Setting the lattice parameter a of Rh (fcc) by varying the share of Rh replaced by Ag

The task is to find the share of Rh replaced by Ag at which Rh (fcc) has a lattice parameter a of 4.0062 Å, to within 0.0100 Å. Each run uses LDA in GPAW. Runs can only be done at 0, 25, 75 and 100 %. Nothing in between is available.

We start at 75 % and obtain 3.9413 Å. The first value lies below the target. Which way to move is not yet known, so a second run follows at 25 %, with 3.8229 Å. Wrong direction: the next setting is 100 %, on the opposite side, and it yields 4.0001 Å. The target of 4.0062 Å is met within the tolerance, and the search finishes after three runs.